## Matching a chosen change in volume per atom within point defects in crystals that contain tantalum

This search goes through 12 point defects in crystals that contain tantalum one at a time, calculating the change in volume per atom with r2SCAN in the unnamed plane-wave code, until one reaches -0.6 % within 0.1 %.

The table below gives the distance to the site's neighbours of every candidate, taken from earlier calculations.

```
candidate	crystal structure	defect	mean distance to neighbours (Å)
TaSi4C5	R3m	N-doped, cell of 40 atoms	1.937
TaSiAs	P4/nmm	12.5% Zr	2.738
LaTaO4	Cmc2_1	Ba-doped, cell of 24 atoms	2.810
Ta4NbN5	P-6m2	Zr-doped, cell of 40 atoms	2.279
ScTaNb2Re2	Imm2	12.5% Zr	2.730
Ta2Si	Ibam	Ge-doped, −1% biaxial strain in the (100) plane, cell of 24 atoms	2.618
Ta4As3P	C2	16.7% Ge	2.630
Ta3S5	P1	Cl-doped, cell of 32 atoms	2.529
Hf2Ta3Nb3C8	Cm	6.25% O	2.355
ScTaO4	P2/c	Ge-doped, cell of 24 atoms	2.357
Ta2GaC	P6_3/mmc	Ge-doped, cell of 32 atoms	2.390
Ti7TaC4	R3m	Nb-doped, cell of 48 atoms	2.155
```

The choice is steered by earlier results for point defects in crystals that contain tantalum, in which distance to the site's neighbours and change in volume per atom mostly rise together, a larger distance to the site's neighbours going with a larger change in volume per atom.

The first candidate is Nb-doped Ti7TaC4, and its change in volume per atom comes out as 0.1 %. Too high. Moving to a smaller distance to the site's neighbours, we try N-doped TaSi4C5 (1.937 Å), which gives -0.6 %. This crystal is the one sought, and the search ends.